Using SevenNet with SevenNet-l3i5, I searched for the share of In replaced by Al at which the density of GaIn3Te3Se (Immm) comes to 5.85 g/cm³, within 0.05 g/cm³. The runs are limited to the following settings: 0, 33.3, 66.7 and 100 %.

Starting point 66.7 %, result 5.66 g/cm³. The value is below the target, but one run says nothing about the slope. A second run at 0 % gives 6.30 g/cm³. A straight line through the last two runs reaches the target at about 47 %. The nearest available setting is 33.3 %, which gives 5.87 g/cm³. Good enough. The search ends here, after three runs in total.